The question was which of 12 crystals of space group R-3m would reach a c-axis lattice thermal conductivity at 300 K of 8.9 W/(m K), to within 0.6 W/(m K). To answer it, the c-axis lattice thermal conductivity at 300 K was calculated for one candidate after another with PET-MAD-S 1.6, using UPET 0.3.1.

From earlier calculations, the transverse speed of sound of every candidate was already known. These values are listed below.

| candidate | transverse speed of sound (km/s) |
|---|---|
| MgGeN2 | 5.3 |
| K4ZnAs2 | 1.9 |
| Sc3GaN4 | 5.1 |
| GaAlN2 | 5.4 |
| SiGe5N8 | 5.4 |
| Zr3Ge3N8 | 3.6 |
| ScAl2InN4 | 5.2 |
| Sr2AsBr | 2.2 |
| ZnGeN2 | 3.8 |
| Al4GaN5 | 6.2 |
| KLaTe2 | 1.9 |
| Sr2PBr | 2.3 |

Earlier results for crystals of space group R-3m showed that those with a higher transverse speed of sound mostly had a higher c-axis lattice thermal conductivity at 300 K, and this was used to guide the choice of candidates. The search began with ZnGeN2. Its c-axis lattice thermal conductivity at 300 K came out as 4.3 W/(m K). Since the result was below the target, I moved to a higher transverse speed of sound and took ScAl2InN4 (5.2 km/s). This gave 9.4 W/(m K). This identified the crystal that had been sought, so no more candidates were checked.